The task is to determine at which pressure the width of the top valence band of BaHCl (P4/nmm) comes to 0.31 eV within 0.03 eV. Each run is a PBE calculation in the unnamed code. The setting cannot be varied freely here, because results can be obtained at -2, -1, 0, 3, 7, 15, 30 and 50 GPa and at no other values.

At 0 GPa, the starting point, the result is 0.41 eV. This is too high, and a single run does not tell us which way to go, so we make a second run at 3 GPa. It gives 0.77 eV. A straight line through the last two runs reaches the target at about -0.8 GPa. The nearest available setting is -1 GPa, and it gives 0.31 eV. The result is within the tolerance of the target, so we stop here, having made three runs.